The question is at which pressure the lattice parameter c of ZrTiS4 (P-3m1) comes to 11.216 Å, within 0.010 Å. It was answered by calculations with rVV10 using VASP 6.6.1. No settings other than 0, 0.5, 1, 1.5 and 2 GPa can be used in the calculations.

At 0 GPa, the first calculation yielded 11.503 Å. Because pressure usually shortens the lattice parameters, a value that is too high indicates on which side the next setting should lie. Accordingly, 1 GPa was tried, with a result of 11.322 Å. A straight line through the last two runs reaches the target at about 1.59 GPa. The nearest available setting, 1.5 GPa, gave 11.249 Å. The direction proved correct but the step too small, and a further run at 2 GPa gave 11.184 Å. Between 1.5 GPa and 2 GPa, two neighbouring settings, the target of 11.216 Å is passed, but neither result lies within the tolerance. The nearer one belongs to 2 GPa and amounts to 11.184 Å. On a straight line between the two, the target would be reached at about 1.75 GPa.